I sought, among 9 films that contain titanium, a crystal with a density of states near the Fermi level of 1.4 states/eV per atom within 0.1 states/eV per atom. The density of states near the Fermi level was computed with PBE in VASP 6.6.1, one candidate at a time.

The following table summarises the mean nearest-neighbour distance of each candidate, taken from calculations carried out earlier.

```
candidate	crystal structure	film	mean nearest-neighbour distance (Å)
TiTa2(001)	–	10 Å, Ti at the surface	2.8106
TiN(110)	rock salt	10.5 Å	2.0597
TiNbAl6(010)	C2/m	9.6 Å	2.7050
TiMo2(010)	Fmmm	9.1 Å	2.6885
TiAlPdAs(100)	Pmn2_1	9.0 Å	2.5051
TiCu(110)	P4/nmm	6.6 Å	2.5586
HfTiN2(110)	P4/mmm	6.6 Å	2.1384
TiNb2Mo(010)	–	9 Å, Ti at the surface	2.7579
TiVW2N2(100)	Imm2	6.3 Å	2.0368
```

My choice is guided by earlier results for films that contain titanium, in which those with a larger mean nearest-neighbour distance mostly also show a higher density of states near the Fermi level. The first candidate is TiCu(110), with a density of states near the Fermi level of 1.0 states/eV per atom. Too low. The next choice is therefore TiTa2(001), with a larger mean nearest-neighbour distance of 2.8106 Å. Its result is 1.4 states/eV per atom. With this, I have found the crystal sought. The search took two runs.